Search over the share of Sn replaced by Sb for a target film height in SnO (sheet)

Objective: the share of Sn replaced by Sb at which SnO (sheet) has a film height of 2.42 Å, to within 0.01 Å. Method: SevenNet-0 as implemented in SevenNet. Calculations are available only at the following settings: 0, 5.56, 12.5 and 25 %.

The first run, at 5.56 %, gives 2.39 Å. The value falls short of the target, and the direction of change is not yet known. A run at 25 % gives 2.48 Å.

The linear estimate is 12.0 %. The nearest setting, 12.5 %, is calculated next and gives 2.41 Å. This meets the target of 2.42 Å within tolerance, and the search stops.